# Searching crystals that contain tantalum for a wanted maximum atomic spin moment

Which of 17 crystals that contain tantalum has a maximum atomic spin moment of 1.04 μB, within 0.09 μB? To find out, we run PBE calculations in FLEUR MaX-R8.1, one candidate per run.

So we start from what earlier calculations give for the density of states near the Fermi level of each candidate:

| candidate | DOS within 0.2 eV of the Fermi level (states/eV per atom) |
|---|---|
| TaMnN2 (P-6m2) | 0.54 |
| TiTaCoRu (P4mm) | 0.68 |
| TaVGe2 (R-3m) | 1.05 |
| TaCo4W (F-43m) | 1.63 |
| TaNbCo4 (F-43m) | 1.54 |
| ScTaFe3Pt3 (P-4m2) | 0.60 |
| TaCrC2 (R-3m) | 0.47 |
| TaCrN2 (P4/mmm) | 0.46 |
| TaCoRe (P3m1) | 0.98 |
| TaCrC2 (P4/mmm) | 0.52 |
| TaCo6Mo (P4/mmm) | 0.91 |
| TaCo6W (P-6m2) | 0.83 |
| TaFe3 (Fm-3m) | 0.49 |
| TiTaCo (P3m1) | 1.43 |
| TaCo2Ni (Pmm2) | 0.84 |
| Ca2TaFeO6 (P4/mmm) | 0.28 |
| TaCoW (P3m1) | 1.17 |

Earlier results for crystals that contain tantalum show that those with a higher density of states near the Fermi level mostly have a smaller maximum atomic spin moment, so we use that to choose. Starting with Ca2TaFeO6, we get a maximum atomic spin moment of 3.10 μB. The value is too high. A crystal with a higher density of states near the Fermi level is taken next, TaCoW (1.17 states/eV per atom), and gives 0.87 μB. If the change between the last two results were linear, the target would sit at a density of states near the Fermi level of about 1.10 states/eV per atom. Among those left, TaVGe2 is closest at 1.05 states/eV per atom. It gives 0.99 μB. So this is the crystal we were looking for.